## Finding the strain along [111] under uniaxial stress that gives AlN (rock salt) the wanted volume per atom

The aim is to locate the strain along [111] under uniaxial stress for which AlN (rock salt) has a volume per atom of 8.271 Å³, accurate to 0.010 Å³, and GPAW calculations at the PBEsol level serve this purpose. In practice this question can only be addressed at -1, 0, +1 and +2 %, since these are the only settings at which runs are possible.

Starting at 0 %, one obtains 8.334 Å³. The result so far was too high, and since stretching a crystal usually gives it more volume, the next run used -1 %, which gave 8.265 Å³. As this result falls within the tolerance around the target of 8.271 Å³, the search stopped at this point.